This part of the data set records a search for the biaxial strain in the (001) plane that brings the density of Zn4Cu4AsP3 (P-43m) to 6.090 g/cm³, to within 0.020 g/cm³, using calculations with PBE in VASP 6.6.1. The settings available for runs are -3, -1.5, 0, +1.5 and +3 %, and each run uses exactly one of them.

Starting at +3 %, the value obtained is 5.854 g/cm³. The result up to here was too low. Given that stretching a crystal usually lowers its density, the appropriate next setting was 0 %, and it gave 5.976 g/cm³. From a straight line through the previous two points, the target should lie at about -2.8 %. The run at -3 %, the closest setting available, returns 6.118 g/cm³. With the target enclosed by the runs at -3 % and 0 %, the search continues at -1.5 %, a setting between them, where the result is 6.041 g/cm³. Although the target of 6.090 g/cm³ lies between the results of -3 % and -1.5 %, which are neighbours among the available settings, neither result is within the tolerance, so no setting was found. Of the two, -3 % is closer, at 6.118 g/cm³, and a straight line through both results reaches the target near -2.5 %.

Each run mentioned in this section appears in the table below, arranged in the order of execution.

<table>
<tr><th>strain (%)</th><th>density (g/cm³)</th></tr>
<tr><td>3</td><td>5.854</td></tr>
<tr><td>0</td><td>5.976</td></tr>
<tr><td>-3</td><td>6.118</td></tr>
<tr><td>-1.5</td><td>6.041</td></tr>
</table>